Calculations with r2SCAN+D3(BJ) in VASP 6.6.1 are used to find the volume per atom that brings the pressure of PbTe (CsCl type) to −1.0 GPa, within 0.5 GPa. Calculations can be done at 24.849, 26.092, 28.577, 29.819, 31.062 and 32.304 Å³ and at no other setting.

A first calculation at 26.092 Å³ yields 11.2 GPa.
It is known that a smaller volume means a higher pressure. With the current value too high, the search continues at 31.062 Å³, which yields 0.0 GPa.
Since the last step fell short, the next run goes further, to 32.304 Å³, and gives −1.3 GPa.
This is within the tolerance, and the search ends.

For reference, the runs are listed below in the sequence in which they were performed.

```
volume per atom (Å³),pressure (GPa)
26.092,11.2
31.062,0.0
32.304,-1.3
```